### Biaxial strain in the (001) plane and the density of SnO (P4/nmm)

At which biaxial strain in the (001) plane does the density of SnO (P4/nmm) reach 6.27 g/cm³, within 0.01 g/cm³? Calculations with PBE+D3(BJ) in VASP answer this. The calculations can be done at 0, +0.5, +1 and +1.5 % only.

The first run, at 0 %, gives 6.40 g/cm³.

The current result is too high. Because stretching a crystal usually lowers its density, the search turned to +0.5 %, which gave 6.36 g/cm³.

A straight line through the last two runs reaches the target at about +1.63 %. The nearest available setting is +1.5 %. It gives 6.28 g/cm³.

This meets the target of 6.27 g/cm³ within the tolerance. The search ends after three runs.